A sequence of runs with SevenNet-l3i5+D3(BJ) in SevenNet is carried out to identify the share of Si replaced by Sn at which the density of Si3GeO8 (P2/m) equals 5.6 g/cm³ within 0.1 g/cm³. The settings considered here are restricted to 0, 33.3, 66.7 and 100 %.

Starting at 0 %, the calculation gives 4.8 g/cm³. The first calculation used the setting at one end of the range and gave a value below the target. The search was accordingly restricted to the remaining side, where 66.7 % yielded 6.2 g/cm³.

A straight line through the last two runs reaches the target at about 38 %. The nearest available setting, 33.3 %, gives 5.6 g/cm³. The target is thus reached within the tolerance, and the search was completed after three runs.